We sought the strain along [0001] under uniaxial stress at which the uniaxial stress of Ba2MnSnO6 (P-3m1) reaches 0.89 GPa to within 0.20 GPa, using MACE-MPA-0 calculations in MACE. Runs are available at -1, -0.5, +0.5 and +1 % and at no other settings.

At −1 %, the initial run gave a value of −1.99 GPa. The value obtained so far was too low. Since more stretching needs more tensile stress, the next run used −0.5 %, which gave −0.97 GPa.

From a linear estimate through the last two runs, the target should be reached at roughly +0.41 %. At +0.5 %, the closest accessible setting, the value was 0.94 GPa. The result is within the tolerance, and no further runs were needed. In total the search took three runs.

The table below lists all runs described above in the order in which they were carried out.

<table>
<tr><th>strain (%)</th><th>uniaxial stress (GPa)</th></tr>
<tr><td>−1</td><td>−1.99</td></tr>
<tr><td>−0.5</td><td>−0.97</td></tr>
<tr><td>0.5</td><td>0.94</td></tr>
</table>